A crystal with a mean nearest-neighbour distance of 2.3840 Å, within 0.0200 Å, was searched for among 11 crystals that contain cobalt. To this end, the mean nearest-neighbour distance was computed with the unnamed plane-wave code, using PBEsol, for one candidate at a time.

The following table gives the known mean atomic mass for each candidate.

| candidate | structure | mean atomic mass (u) |
|---|---|---|
| Co2P | antifluorite | 49.61 |
| FeCo3Ge | Cmcm | 61.05 |
| Ta8Co | I4/mmm | 167.39 |
| CoCu4Ag2Rh | P4/nmm | 78.97 |
| HfCoF6 | Fm-3m | 43.93 |
| CoRu7 | P4/mmm | 95.80 |
| Mn2GaCo4Si | R-3m | 55.43 |
| FeCoNi4Pt3 | Cm | 103.87 |
| Co2CuAgSn4 | P2/m | 95.52 |
| TiAl5Co | P4/mmm | 34.53 |
| InCo2Cu | Cm | 74.06 |

Candidates were selected with the help of earlier results for crystals that contain cobalt, which show that a higher mean atomic mass mostly coincides with a larger mean nearest-neighbour distance.

For Ta8Co, the first candidate, the mean nearest-neighbour distance was calculated as 2.7564 Å. As the value was too high, FeCoNi4Pt3 was taken next because of its lower mean atomic mass of 103.87 u. A value of 2.5243 Å was obtained. According to a linear estimate, the target corresponded to a mean atomic mass of about 65.47 u. The next candidate was FeCo3Ge (61.05 u), which gave 2.3894 Å. With this value, the crystal sought was found, and no further candidates were examined.